### Selection of a crystal by ionisation energy from films that contain gallium

Among 12 films that contain gallium, a crystal with an ionisation energy of 5.222 eV, within 0.040 eV, was sought by calculating the ionisation energy of one candidate after another with PBEsol in VASP 6.6.1.

The table below lists the candidates together with their mean nearest-neighbour distance, taken from earlier calculations.

| candidate | crystal structure | film | mean nearest-neighbour distance (Å) |
|---|---|---|---|
| AlGaAsN(11-20) | P3m1 | 5.3 Å | 2.016 |
| GaN(110) | zinc blende | 11.1 Å | 1.911 |
| GaInSb2(11-20) | R3m | 4.5 Å | 2.660 |
| AlGaInAs3(010) | Imm2 | 4.1 Å | 2.438 |
| Al2Ga3As2P3(100) | Imm2 | 7.8 Å | 2.357 |
| Ga3In2As4P(100) | I-4m2 | 8.2 Å | 2.468 |
| GaIn2Sb3(100) | I-4m2 | 4.5 Å | 2.710 |
| AlGaIn3P5(010) | Imm2 | 4.0 Å | 2.380 |
| Ga2O3(0001) | R-3c | 4.5 Å | 1.826 |
| Al2GaP3(100) | Imm2 | 5.8 Å | 2.339 |
| InGaZnO4(11-20) | R3m | 5.0 Å | 1.936 |
| Ga3NO3(0001) | P6_3/m | 4.7 Å | 1.796 |

In earlier results for films that contain gallium, the ionisation energy mostly falls as the mean nearest-neighbour distance rises, and this relation guided which candidate came next.

1. The search begins with Al2GaP3(100), which gives 5.580 eV.
2. The result lies above the target, and the search moves to a larger mean nearest-neighbour distance. For GaInSb2(11-20) (2.660 Å) the calculation yields 4.851 eV.
3. The straight line connecting the two most recent results reaches the target at a mean nearest-neighbour distance of about 2.497 Å, so Ga3In2As4P(100), with 2.468 Å, is calculated next. It gives 4.923 eV.
4. Too low a value calls for a smaller mean nearest-neighbour distance, so Al2Ga3As2P3(100), with 2.357 Å, follows and gives 5.306 eV.
5. A straight line through the last two results puts the target at a mean nearest-neighbour distance of about 2.381 Å. Of the remaining candidates, AlGaIn3P5(010) comes closest with 2.380 Å, and it gives 5.397 eV.
6. The outcome for AlGaIn3P5(010) runs counter to the expected trend, so the mean nearest-neighbour distance cannot be the sole guide. Since the value exceeds the target, the next candidate is AlGaInAs3(010), whose mean nearest-neighbour distance is larger at 2.438 Å. Its result is 5.231 eV.

This crystal is therefore the one that was sought, and the search ended there.